This entry records a search for the pressure at which YAl4BN6 (P3m1) has a minimum direct gap of 2.78 eV, to within 0.01 eV. All runs use revPBE in VASP. All calculations start from geometries relaxed with PBE. Calculations could be carried out only at the following settings: 0, 3, 6 and 12 GPa.

Starting at 6 GPa, the calculation yielded 2.84 eV. As the value is too high and the direction is not yet known, a second point was calculated at 3 GPa. The result was 2.83 eV. The change was in the right direction but insufficient, so the setting was moved further, to 0 GPa. It gave 2.78 eV. The target is thus met within the tolerance, and the search concludes.